The task was to find the biaxial strain in the (010) plane at which the strain normal to the plane of IrRu3O8 (Cmmm) reached 1.1 %, within 0.1 %. This was answered with calculations using r2SCAN in VASP 6.6.1. The available settings were -2, -1, +1 and +2 %, and no runs were made at other values.

At +1 %, the first calculation gave -0.5 %.

The value at that point was too low. Since a crystal that is stretched in a plane usually gets thinner across it, the next run used -2 %, which gave 1.1 %.

The value fell within the tolerance around the target of 1.1 %, which ended the search.